# Which of the crystals of space group P3m1 has the wanted mean nearest-neighbour distance

Which of these 13 crystals of space group P3m1 reaches a mean nearest-neighbour distance of 2.1316 Å, to within 0.0200 Å? Candidates were calculated one by one, PET-OMat-S+D3(BJ) in UPET.

Mean atomic mass is available for all candidates beforehand:

```
candidate      mean atomic mass (u)
Ga2BAs3                          63
TiSiC2                           25
Ge3SeS5                          51
CaPb2I6                         135
YScGaN3                          41
Zn8Se3S5                         58
Mg2BrCl3                         39
SiGeP2                           41
Al3AsPN                          33
HfSiC2                           58
Al3GaIn4Se6S2                    72
Al8Se5S3                         44
ZrSiC2                           36
```

In crystals of space group P3m1, the mean atomic mass and mean nearest-neighbour distance have mostly moved together in earlier results: a higher mean atomic mass, a larger mean nearest-neighbour distance. That is used to pick the next candidate.

Starting with Zn8Se3S5, the mean nearest-neighbour distance comes out as 2.3544 Å. Above target, so the next candidate has a lower mean atomic mass: Mg2BrCl3 at 39 u. It gives 2.5374 Å. The result for Mg2BrCl3 moved away from the target, against the rule of thumb, so mean atomic mass is not the only factor. Since the value is too high, a lower mean atomic mass is needed. TiSiC2, with 25 u, gives 1.9327 Å. From a straight-line estimate the target should lie at a mean atomic mass of about 30 u. Next is Al3AsPN (33 u), giving 2.1416 Å. That is close enough to 2.1316 Å to be within the tolerance, so this crystal is the one sought.